The problem is to find which of 9 crystals of space group P3m1 has a density of 4.362 g/cm³, within 0.300 g/cm³. The density is calculated with r2SCAN+D3(BJ)-ATM in the unnamed plane-wave code, for one candidate at a time. The mean atomic mass of each candidate is already known and is listed below.

| candidate | mean atomic mass (u) |
|---|---|
| ZrTaCN | 75 |
| Ta2CN | 97 |
| In4AsP3 | 78 |
| MgCd2SeS2 | 65 |
| MgZn3S4 | 44 |
| InBPN | 43 |
| GaBPN | 31 |
| AlBPN | 21 |
| Zn8Te2Se3S3 | 69 |

For crystals of space group P3m1, earlier results indicate that the density is mostly higher where the mean atomic mass is higher. The choice of candidate is guided accordingly. For InBPN, the first candidate, the density is found to be 5.144 g/cm³. As the result is too high, we proceed to GaBPN, whose mean atomic mass of 31 u is lower. The calculation gives 4.454 g/cm³. This meets the requirement, and the search is complete after two runs.